### Finding the strain along [0001] under uniaxial stress that gives TiNbN2 (P-6m2) a chosen density

For TiNbN2 (P-6m2), I searched for the strain along [0001] under uniaxial stress that gives a density of 7.000 g/cm³ within 0.006 g/cm³, using calculations with PBEsol in VASP. My calculations are limited to the settings 0, +1, +2 and +3 %.

At +3 %, where I began, the value came out as 6.953 g/cm³. Because stretching a crystal usually lowers its density, and my value was too low, I tried +1 % next and obtained 7.040 g/cm³. A straight line through the last two runs reaches the target at about +1.9 %. The nearest setting I could use was +2 %, and it gave 6.997 g/cm³. That is close enough to the target of 7.000 g/cm³, and the search ended after three runs.